### Search among crystals that contain tellurium for a specified density

Which of 12 crystals that contain tellurium has a density of 3.28 g/cm³, to within 0.20 g/cm³? Candidates are calculated one after another with PBEsol in VASP 6.6.1. The table below gives the known mean atomic mass for every candidate.

```
candidate     structure  mean atomic mass (u)
Mg5TeS4             R3m                    38
FeNi2Te4         spinel                    98
Cd2Hg2TeSeS2       Amm2                   112
AlAgTeS             R3m                    74
LiInTe             Pnma                    83
Mg4TeSe2S            Pm                    52
Zn4Te3Se            R3m                    90
Zn5TeSeS3          Imm2                    63
GePbTeS             R3m                   110
GaTlTe2            R-3m                   132
AlCuTe2          Pmn2_1                    86
SbTe3               R3m                   126
```

In earlier results for crystals that contain tellurium, those with a higher mean atomic mass have, for the most part, a higher density. The selection of candidates takes this into account.

1. GePbTeS is taken as the starting candidate, and its density is found to be 7.02 g/cm³.
2. Too high, so Mg5TeS4 is tried next, with a lower mean atomic mass of 38 u. Its result is 2.57 g/cm³.
3. The straight line defined by the last two results meets the target at a mean atomic mass of approximately 49 u. The next calculation is therefore for Mg4TeSe2S, whose mean atomic mass of 52 u is the closest available, and it gives 3.22 g/cm³.

This crystal therefore meets the target of 3.28 g/cm³ within the tolerance and is the one sought.